Screening crystals that contain lead for a target longitudinal speed of sound

The task is to find, among 15 crystals that contain lead, a crystal with a longitudinal speed of sound of 3.34 km/s to within 0.09 km/s. Each candidate is calculated in turn with PBEsol in the unnamed plane-wave code.

For each candidate, the mean atomic mass is already available, as shown in the following table.

| candidate | mean atomic mass (u) |
|---|---|
| SnPb3Te2Se2 (R3m) | 144.18 |
| Sr3Cu2PbO6 (P-1) | 57.76 |
| PdPb (NiAs type) | 156.81 |
| Sr2MnPbO6 (P-3m1) | 53.34 |
| Si3Ge4Pb (R3m) | 72.75 |
| ZrTiPb2O6 (R3m) | 64.95 |
| Ge3Pb (P-4m2) | 106.27 |
| ZnCu2PbSe2S2 (Fmm2) | 77.72 |
| CdPb2SeS2 (P-3m1) | 111.65 |
| Ge2SnPbSe4 (P4/mmm) | 98.38 |
| CdPb3S4 (Pm-3m) | 107.78 |
| CsRbPb2Cl6 (Pmn2_1) | 84.55 |
| PbTe (rock salt) | 167.40 |
| MgPbO3 (R3c) | 55.90 |
| BaTaAlPbO6 (F-43m) | 64.85 |

The choice of candidates was guided by earlier results for crystals that contain lead, in which a higher mean atomic mass mostly came with a lower longitudinal speed of sound.

The first calculation, for CdPb3S4, yields 3.78 km/s. The value exceeds the target, so the next candidate has a higher mean atomic mass. This is CdPb2SeS2, with 111.65 u, and it gives 3.58 km/s. The result is above the target, so SnPb3Te2Se2, with a higher mean atomic mass of 144.18 u, is calculated next and gives 3.34 km/s. The search thus ends with this crystal as the one that was sought.